The question addressed is which pressure brings the mean nearest-neighbour distance of PbTiO3 (cubic perovskite) to 2.087 Å, within 0.002 Å. Answers are obtained from PBEsol calculations carried out in ABINIT 10.8.3. Calculations are available only at the following settings: 0, 2.5, 5, 7.5 and 10 GPa.

The first run, at 2.5 GPa, gives 2.112 Å. So far the value is too high. It is known that pressure usually brings the atoms closer together. The search therefore moves to 7.5 GPa, and the result is 2.096 Å.

The last two results, joined by a straight line, point to about 10.3 GPa. Calculation at the nearest available setting, 10 GPa, returns 2.088 Å. With this result inside the tolerance, the search is complete after three runs.